At which share of Bi replaced by Sn does the distance to the site's neighbours of InBi (P4/nmm) reach 3.1541 Å, within 0.0030 Å? This is answered by calculations with PBEsol in Quantum ESPRESSO. Calculations are available only at the following settings: 0, 6.25, 12.5 and 25 %.

At 25 %, the starting point, the calculation gives 3.2071 Å.

The value obtained at the extreme setting used first is too high. This leaves only the settings on one side to be examined, beginning with 12.5 %, for which the calculation gives 3.1625 Å.

The direction was right and the step too short, so 0 % is tried next and yields 3.1322 Å.

A linear estimate from the last two points puts the target near 9.0 %, so the run is made at 6.25 %, the closest setting available, and gives 3.1472 Å.

The target of 3.1541 Å lies between the results for 6.25 % and 12.5 %, which are neighbouring settings, but neither result is within the tolerance. The closest is 6.25 %, with 3.1472 Å. A straight line between the two results reaches the target at about 9.1 %.